The density of MgZnO2 (P-3m1) is to be brought to 5.336 g/cm³, within 0.006 g/cm³, by adjusting the strain along [11-20] under uniaxial stress. Each run is an r2SCAN+D3(BJ)-ATM calculation in the unnamed plane-wave code. Results can be obtained at -2.4, -1.2, 0, +1.2 and +2.4 % and at no other setting.

The search begins at 0 %, which gives 5.355 g/cm³. The value so far is too high. Since stretching a crystal usually lowers its density, the next setting is +2.4 %, which gives 5.290 g/cm³. From the last two runs, a linear estimate puts the target at about +0.7 %. At +1.2 %, the nearest setting to this, the result is 5.323 g/cm³. The search ends without a setting within the tolerance. Neighbouring settings 0 % and +1.2 % give results on either side of 5.336 g/cm³. Of these, +1.2 % is closer, with 5.323 g/cm³. Interpolating linearly places the target at about +0.7 %.

All runs are summarised in the table below, in chronological order.

```
strain (%)  density (g/cm³)
0                     5.355
2.4                   5.290
1.2                   5.323
```